# Finding the pressure that gives InNiCu (P3m1) a chosen mean nearest-neighbour distance

For InNiCu (P3m1), we searched for the pressure at which the mean nearest-neighbour distance equals 2.55 Å to within 0.01 Å, using PBEsol as implemented in GPAW. Only the settings 0, 5, 10 and 15 GPa are accessible in these calculations.

We started at 15 GPa, which gives 2.49 Å. Our value is too low. We know that pressure usually brings the atoms closer together, so the next setting to try is 5 GPa, and it yields 2.53 Å. Fitting a straight line to the last two points gives an estimate of about 0.0 GPa. The next run is at the nearest available setting, 0 GPa, and gives 2.55 Å. With this, the target of 2.55 Å is met within the tolerance, and the search is finished after three runs.